# A hunt through crystals of space group C2/m that contain oxygen for a target transverse speed of sound

Which of 11 crystals of space group C2/m that contain oxygen has a transverse speed of sound of 1.7 km/s, within 0.1 km/s? To find out, we calculate the transverse speed of sound with SevenNet-l3i5 in SevenNet, one candidate at a time.

Here is the known mean atomic mass for each candidate:

| candidate | mean atomic mass (u) |
|---|---|
| Li2Al3AuO6 | 32.3 |
| Li2Al3CuO6 | 21.2 |
| Ba3CdFe2O6 | 61.0 |
| HfTa3O8 | 70.8 |
| Li2Al3AgO6 | 24.9 |
| RbKTa2O6 | 58.2 |
| Mg4ZrSiO8 | 24.6 |
| Sc2CoRuO6 | 34.6 |
| Mg6ZnO7 | 23.1 |
| Bi4PIO4 | 105.8 |
| ZrHfO4 | 55.6 |

Past results for crystals of space group C2/m that contain oxygen point the way, since a higher mean atomic mass in these crystals has mostly come with a lower transverse speed of sound.

Li2Al3AuO6 goes first, and its transverse speed of sound comes out at 3.1 km/s. The result is above the target, so we turn to a crystal with a higher mean atomic mass, namely HfTa3O8 (70.8 u), which gives 2.7 km/s. The value lies above the target. A crystal with a higher mean atomic mass should help, so Bi4PIO4 (105.8 u) is next, giving 1.7 km/s. This crystal fits the target of 1.7 km/s, and the search ends here.